Which of the crystals of space group P-4m2 that contain oxygen has the density I want?

Among 12 crystals of space group P-4m2 that contain oxygen I want to find one with a density of 8.48 g/cm³, within 0.20 g/cm³. The density is computed with PBEsol in VASP 6.6.1 for one candidate after another.

The following table gives the mean atomic mass of the candidates, which is known beforehand.

| candidate | mean atomic mass (u) |
|---|---|
| InSbO4 | 50 |
| Na4InBH8Cl2O8 | 18 |
| NiCuO2 | 39 |
| MgZnCd2O4 | 47 |
| Hf4Si2GeSnO16 | 51 |
| NiAgO2 | 50 |
| BiSbO4 | 66 |
| ZrTi2SnO8 | 36 |
| TiNbO4 | 34 |
| HfV2GeO8 | 40 |
| NiAuO2 | 72 |
| TiSi2SnO8 | 29 |

For crystals of space group P-4m2 that contain oxygen, I know from earlier results that the density mostly rises with the mean atomic mass. Where I need a higher density, I pick a candidate whose mean atomic mass is higher. My first choice is MgZnCd2O4, with a result of 5.65 g/cm³. Since the value lies below the target, I choose a crystal with a higher mean atomic mass. This is BiSbO4 (66 u), which gives 8.61 g/cm³. This is near enough to 8.48 g/cm³, and I take this crystal as the one sought.